In this example we had 12 crystals of 5 elements and wanted to find one with a bulk modulus of 130.7 GPa, within 3.0 GPa. We calculated the bulk modulus with MACE-MPA-0 in MACE 0.3.16, one candidate at a time.

The following table shows the formation energy for each candidate, taken from earlier calculations.

```
candidate      structure  formation energy (eV/atom)
ZnCu2SiSe2S2          C2                     -0.4761
SrLi8MgB4O12        P2/m                     -2.5174
MgCdSi2As2P2         P-4                     -0.2683
Ba4HfTi2SnO12     I4/mmm                     -3.0672
AlGa2BP3N             Pm                     -0.3349
Mg2ZnHgTe2S2        Fmm2                     -0.7360
Al2InBSb2As2        Pmm2                      0.0103
MgTiGeSnO6            R3                     -2.2437
CaMg5GeSnO2         Amm2                     -1.2013
Ga2In2SbAs2P          Pm                     -0.2239
Ba2Zr4SnPbO12       Amm2                     -2.9792
Cu2GePbSe2S2          C2                     -0.3048
```

Among crystals of 5 elements, a higher formation energy had mostly gone together with a lower bulk modulus in earlier results. This pattern helped us decide which candidate to try.

Our first calculation was for MgCdSi2As2P2, which gave 73.1 GPa.

The last value was too low, so we looked for a lower formation energy. With -2.2437 eV/atom, MgTiGeSnO6 fit, and it gave 113.2 GPa.

This was too low, so next we chose a crystal with a lower formation energy: Ba2Zr4SnPbO12, whose formation energy is -2.9792 eV/atom. It gave 129.0 GPa.

Its result fell within the tolerance of the target, and we ended the search after three runs.